Finding a target shear modulus among crystals of space group Immm that contain tungsten

Among 11 crystals of space group Immm that contain tungsten, one with a shear modulus of 142.7 GPa (tolerance 4.0 GPa) is wanted. Candidates are calculated singly with PET-OMat-S in UPET 0.3.1. Known values of formation energy from earlier calculations are collected here for all candidates.

| candidate | formation energy (eV/atom) |
|---|---|
| Ni2W3 | 0.145 |
| AgW3 | 0.555 |
| TaW3Si8 | −0.342 |
| ReW3 | 0.041 |
| TiW3Si8 | −0.357 |
| W2MoSi6 | −0.383 |
| WB4 | −0.080 |
| Ta4WC5 | −0.452 |
| PdW2B2 | −0.175 |
| VW2Si6 | −0.369 |
| NbWSi2 | −0.043 |

Previous results for crystals of space group Immm that contain tungsten show formation energy and shear modulus moving in opposite directions in most cases, with a higher formation energy usually paired with a lower shear modulus. This guides the selection.

For Ta4WC5, the first candidate, the calculated shear modulus is 172.3 GPa.

Since the value is too high, we choose TaW3Si8, whose formation energy is higher at −0.342 eV/atom. The result is 151.6 GPa.

Too high. The next candidate, WB4, has a higher formation energy of −0.080 eV/atom and gives 197.5 GPa.

The result for WB4 moved away from the target, against the rule of thumb, so the formation energy is not all that counts. Since the value is too high, we choose Ni2W3, whose formation energy is higher at 0.145 eV/atom. The result is 73.9 GPa.

From a linear estimate, the target lies at a formation energy of about 0.020 eV/atom. Among the candidates left, ReW3 is closest with 0.041 eV/atom, giving 142.9 GPa.

This is the crystal the search was looking for.